Target: a formation energy of 0.3031 eV/atom, within 0.0300 eV/atom, among 10 crystals of space group Fmmm. Each candidate is calculated separately with r2SCAN in the unnamed plane-wave code.

Here is the mean nearest-neighbour distance for each candidate, taken from earlier calculations.

| candidate | mean nearest-neighbour distance (Å) |
|---|---|
| TaW2Si6 | 2.6194 |
| TaMo2 | 2.7163 |
| Ti3TaMn4 | 2.5771 |
| NiCu3O4 | 1.8857 |
| InRu2Pb3 | 2.8272 |
| VW2Si6 | 2.5735 |
| Fe2Co3Pt3 | 2.6244 |
| ZrTaSi | 2.6747 |
| Cd3Br2Cl2F2 | 2.3781 |
| NbW2Si6 | 2.6202 |

For crystals of space group Fmmm, previous results show the formation energy is mostly higher where the mean nearest-neighbour distance is larger. We use this to pick the next candidate.

1. Candidate 1 is Fe2Co3Pt3, with a formation energy of -0.2180 eV/atom.
2. The result is below the target, so the next candidate should have a larger mean nearest-neighbour distance. InRu2Pb3 has 2.8272 Å and comes out at 0.3064 eV/atom.

That is the one. Finished after two runs.